The question is which of these 12 crystals that contain hafnium has a formation energy of -3.489 eV/atom, within 0.100 eV/atom. The formation energy is calculated with MACE-MPA-0 in MACE, one candidate at a time.

Here is the mean nearest-neighbour distance of each candidate, taken from earlier calculations:

```
candidate,structure,mean nearest-neighbour distance (Å)
Hf2TiNbS8,Cmm2,2.43
HfNbC2,Imma,2.28
HfCr,WC type,2.78
Hf2SiGeO8,I-4,1.80
Y2HfSiO7,Cm,1.86
KHf2AlO6,Amm2,1.98
Zr2HfNiSi4,Pm,2.48
CaHfAl2O6,I-42m,1.96
BaNaHfNbO6,F-43m,2.21
HfTaSiC,R3m,2.35
Ba3ZrHf2O9,P-3m1,2.28
SrCaHfTaO6,I-4,2.15
```

In earlier results for crystals that contain hafnium, the mean nearest-neighbour distance and the formation energy mostly rise together. A larger mean nearest-neighbour distance therefore points to a higher formation energy, and that guides the choice.

Starting with KHf2AlO6, the calculated formation energy is -3.019 eV/atom. To bring the value down, the next candidate has a smaller mean nearest-neighbour distance: Y2HfSiO7 (1.86 Å). The result is -3.502 eV/atom. That is within the tolerance, so this crystal is the one being looked for.